This search varies the biaxial strain in the (110) plane for CsMn2P2 (I4/mmm). The target is a density of 4.800 g/cm³, give or take 0.010 g/cm³. The calculations use PET-OMat-S in UPET. Calculations can be done for -2.25, -1.5, -0.75 and 0 % and for no other setting.

A run at −2.25 % comes first. It gives 4.861 g/cm³. So far the result is too high. Since stretching a crystal usually lowers its density, the next run uses −1.5 %. The result is 4.793 g/cm³. This falls within the tolerance of the target value, 4.800 g/cm³. The search ends after two runs. An interpolation between the runs puts exactly 4.800 g/cm³ at roughly −1.577 %.